### Among films that contain niobium, a crystal with the right electron affinity

Which of 11 films that contain niobium has an electron affinity of 5.279 eV, within 0.080 eV? To find out, the electron affinity is calculated with PBEsol in VASP, one candidate at a time. What earlier calculations tell us about the mean nearest-neighbour distance of the candidates is summarised in this table.

| candidate | crystal structure | film | mean nearest-neighbour distance (Å) |
|---|---|---|---|
| LaNbO4(001) | I4_1/a | 11.5 Å | 1.9519 |
| NbCuO3(11-20) | R-3c | 5.1 Å | 1.8620 |
| NbGaO4(010) | Cmmm | 6.7 Å | 1.9244 |
| TaNbO5(010) | P2_1/m | 3.8 Å | 1.8557 |
| NbCrO4(100) | I-4m2 | 7.7 Å | 1.8956 |
| LiNbO3(0001) | R-3 | 14.2 Å | 1.9224 |
| ScNbSi2(100) | Pmn2_1 | 3.7 Å | 2.5118 |
| MgNb2O5(001) | Cmcm | 4.9 Å | 1.8823 |
| NbPO5(100) | P4/nmm | 16.1 Å | 1.6056 |
| NaNbSe2(11-20) | P6_3/mmc | 7.0 Å | 2.6109 |
| MgTaNbO6(100) | P-42_1m | 4.7 Å | 1.8752 |

The choice is guided by a trend seen in earlier results for films that contain niobium: those with a larger mean nearest-neighbour distance mostly have a smaller electron affinity.

1. First in line is NbGaO4(010), with a calculated electron affinity of 4.389 eV.
2. Being too low, the result points towards a smaller mean nearest-neighbour distance, so TaNbO5(010) is tried next. Its mean nearest-neighbour distance is 1.8557 Å, and it yields 4.038 eV.
3. The result for TaNbO5(010) moved away from the target, against the rule of thumb, so the mean nearest-neighbour distance is evidently not all that counts. The search goes on. Being too low, the result points towards a smaller mean nearest-neighbour distance, so NbPO5(100) is tried next. Its mean nearest-neighbour distance is 1.6056 Å, and it yields 5.272 eV.

With that, the target of 5.279 eV is met within the tolerance, and the search has found its crystal after three runs.